Our task is to locate the strain along [001] under uniaxial stress that brings the density of WMo (Cmmm) to 14.71 g/cm³, within 0.01 g/cm³, by means of EAM calculations in LAMMPS. Calculations are available only at the following settings: -1.6, -0.8, 0, +0.8 and +1.6 %.

Starting at -1.6 %, we obtain 14.75 g/cm³.

Because stretching a crystal usually lowers its density, a result that is too high tells us on which side of the current setting to look. The next run uses -0.8 % and yields 14.71 g/cm³. The result therefore meets the target within the tolerance. In total, two runs were needed.